**A target Debye temperature among crystals that contain tin**

Which crystal, of 10 crystals that contain tin, reaches a Debye temperature of 470.48 K, within 10.00 K? Candidates are calculated singly with PBEsol in the unnamed code. Below is the mean nearest-neighbour distance for each candidate, as found in earlier calculations.

```
candidate   structure  mean nearest-neighbour distance (Å)
Li2BeSnS4         I-4                                2.221
SnO2             Pbca                                2.053
Ba3TiSn2O9      P-3m1                                2.181
V6AlSn           Pm-3                                2.373
MgTiZnSnO6         R3                                1.953
Si3Ge3Sn2        P3m1                                2.465
ZrHfSn          P-62m                                2.892
GeSn3Se2S6         P1                                2.358
NiPdSn4        P4/mmm                                2.717
Sc2Au2GeSn      P-4m2                                2.722
```

In earlier results for crystals that contain tin, mean nearest-neighbour distance and Debye temperature mostly move in opposite directions. A candidate with a larger mean nearest-neighbour distance is therefore expected to have a lower Debye temperature.

For ZrHfSn, the first candidate, the Debye temperature comes out as 284.97 K. Since the value is too low, Si3Ge3Sn2 is tried next for its smaller mean nearest-neighbour distance of 2.465 Å. It gives 327.10 K. Too low. Next comes SnO2, with a smaller mean nearest-neighbour distance of 2.053 Å. Result: 473.49 K. That matches 470.48 K within the tolerance. The search stops after three runs.